## Matching a required formation energy within a set of crystals of three elements

Among 11 crystals of three elements, I look for a formation energy of −0.762 eV/atom within 0.100 eV/atom. Each candidate is calculated in turn with LDA in ABINIT 10.8.3. I start from the mean nearest-neighbour distance values of the candidates, known from earlier calculations and collected in the following table.

| candidate | structure | mean nearest-neighbour distance (Å) |
|---|---|---|
| ZnAgSb | half-Heusler | 2.72 |
| LiBeSb | P4/nmm | 2.60 |
| Si3SnO8 | R3m | 1.62 |
| Al3GaO6 | R3 | 1.85 |
| MgZnTe2 | R3m | 2.64 |
| Zr2AlB6 | R-3m | 1.99 |
| VRuSi | half-Heusler | 2.43 |
| Ga2CO | P-6m2 | 1.99 |
| Al4SbAs3 | I-42m | 2.46 |
| LiAgS | half-Heusler | 2.52 |
| In2SbAs | P-4m2 | 2.69 |

Among crystals of three elements, a larger mean nearest-neighbour distance has mostly gone with a higher formation energy in earlier results, and I rely on this to choose among the candidates.

I start with In2SbAs, whose formation energy comes out as −0.125 eV/atom.

Too high. A crystal with a smaller mean nearest-neighbour distance comes next, namely Al4SbAs3 at 2.46 Å, which gives −0.379 eV/atom.

Since the value is too high, the next candidate should have a smaller mean nearest-neighbour distance. I take VRuSi (2.43 Å), which yields −0.251 eV/atom.

The value for VRuSi runs against the expected trend, so I cannot rely on the mean nearest-neighbour distance alone. With the result above the target, I move to Zr2AlB6, whose mean nearest-neighbour distance of 1.99 Å is smaller. The calculation gives −0.694 eV/atom.

This crystal is the one sought, as its value is close enough to −0.762 eV/atom to meet the tolerance.